The search covers 12 crystals that contain tungsten, looking for a formation energy of -0.582 eV/atom give or take 0.030 eV/atom. Each candidate is calculated in turn, with PET-MAD-S 1.6 in UPET. From earlier calculations, the candidates have the following values of mean nearest-neighbour distance.

```
candidate  structure  mean nearest-neighbour distance (Å)
TaWCN            R3m                                 2.15
WPb2          P6_222                                 3.00
WMo5N6          C2/m                                 2.17
Al4CuW        I4/mmm                                 2.58
TaW2Mo3           Pm                                 2.73
WMo2          I4/mmm                                 2.74
Ti4TaW3C4         Cm                                 2.10
NbWSi2Ge2       P4mm                                 2.66
TaWMoP3         Amm2                                 2.47
NbW7           P-4m2                                 2.61
NbWSi4          F222                                 2.56
Ta3NbWC5        Imm2                                 2.21
```

Among crystals that contain tungsten, a larger mean nearest-neighbour distance has mostly gone with a higher formation energy in earlier results. The search uses this as a guide, within crystals that contain tungsten. The search starts with TaWCN, whose formation energy comes out at -0.440 eV/atom. Above the target, so the search moves to a smaller mean nearest-neighbour distance. Ti4TaW3C4, with 2.10 Å, gives -0.571 eV/atom. Having found the crystal that meets the target, the search stops after two runs.